For KScZr2O6 (Amm2), the question is which pressure yields a volume per atom of 13.57 Å³, within 0.07 Å³. The answer is sought through PBEsol calculations performed with the unnamed code. Calculations are available only at the following settings: 0, 4, 8 and 16 GPa.

The search begins at 0 GPa, which gives 13.93 Å³. At this stage the result is too high. It is known that pressure lowers the volume per atom. The search therefore moves to 4 GPa, where the value is 13.53 Å³. With this result inside the tolerance, the search stops.